The task: find one of 15 crystals of two elements whose volume per atom is 12.97 Å³, within 1.00 Å³. We calculate candidates one by one with PBE in the unnamed code. Each candidate comes with a known mean atomic mass, listed below.

| candidate | structure | mean atomic mass (u) |
|---|---|---|
| TiSn5 | P4/mmm | 107 |
| Y2Si | Pnnm | 69 |
| TiBr3 | ReO3 type | 72 |
| SiSn4 | F-43m | 101 |
| CsGe3 | P6/mmm | 88 |
| PC5 | P-31m | 15 |
| Mg3Te | I4/mmm | 50 |
| CuMo7 | Cmmm | 92 |
| Cd2As | antifluorite | 100 |
| SnTe | I-4m2 | 123 |
| Al2Cu3 | P-6m2 | 49 |
| Fe4N | Pm-3m | 47 |
| SiGe6 | Cmmm | 66 |
| InP2 | P-6m2 | 59 |
| PdB3 | Fm-3m | 35 |

We draw on earlier results for crystals of two elements. In these, a higher mean atomic mass mostly means a larger volume per atom. That steers the choice. The search begins with Mg3Te, at a volume per atom of 24.01 Å³. This is too high. So we pick a crystal with a lower mean atomic mass: PC5, with 15 u. It gives 11.36 Å³. The result lies below the target. The next candidate needs a higher mean atomic mass. We take PdB3 (35 u) and get 8.99 Å³. Against expectation, PdB3 takes us further from the target. Other factors besides the mean atomic mass matter. We keep searching. We need a higher value, so we move to a higher mean atomic mass. Fe4N has 47 u and gives 10.85 Å³. This is too low. So we pick a crystal with a higher mean atomic mass: Al2Cu3, with 49 u. It gives 13.35 Å³. So this crystal is the one we want. The search ends.